Search over share of As replaced by Sb for the lattice parameter c of GaIn4As5 (Imm2)

Looking for the share of As replaced by Sb that gives GaIn4As5 (Imm2) a lattice parameter c of 6.472 Å (within 0.020 Å). Using r2SCAN in VASP. We can compute at 0, 40, 60, 80 and 100 % and at no other settings.

First run at 60 %: 6.286 Å. Too low. Probe at 40 % to find the direction. It gives 6.192 Å.

By a straight line through the last two points, the target lies at about 100 %. The run at 100 %, the closest setting available, gives 6.469 Å. The result is within the tolerance. The search is finished after three runs.